Searching crystals of space group Cmc2_1 that contain sulfur for the desired lattice parameter a

Among 11 crystals of space group Cmc2_1 that contain sulfur, the one with a lattice parameter a of 12.0551 Å, within 0.0400 Å, was sought by calculating one candidate after another with Stillinger-Weber in LAMMPS 22 Jul 2025.

The candidates are listed below together with their mean atomic mass, known in advance.

```
candidate,mean atomic mass (u)
Zn3Se2S,64.4
CdHg2S3,101.6
Cd3TeS2,88.2
Zn2CdS3,56.6
CdHg2Se2S,117.3
Zn2CdSeS2,64.4
Zn3TeS2,64.6
Cd3SeS2,80.1
ZnCd2S3,64.4
CdHg2SeS2,109.4
Cd2HgS3,86.9
```

The choice of candidates was guided by a trend seen earlier for crystals of space group Cmc2_1 that contain sulfur: where the mean atomic mass is higher, the lattice parameter a is mostly larger as well.

The search begins with CdHg2Se2S, which gives a lattice parameter a of 12.7411 Å. The value is too high, which points to a crystal with a lower mean atomic mass, and Cd3SeS2, whose mean atomic mass is 80.1 u, yields 12.5290 Å. Since the result lies above the target, the next candidate has a lower mean atomic mass. It is Zn2CdS3, at 56.6 u, and it gives 11.7539 Å. A linear estimate based on the last two results suggests a mean atomic mass of about 65.7 u. The nearest remaining candidate is Zn3TeS2, at 64.6 u, with a result of 12.0217 Å. That matches 12.0551 Å within the tolerance, so this crystal is the one being looked for.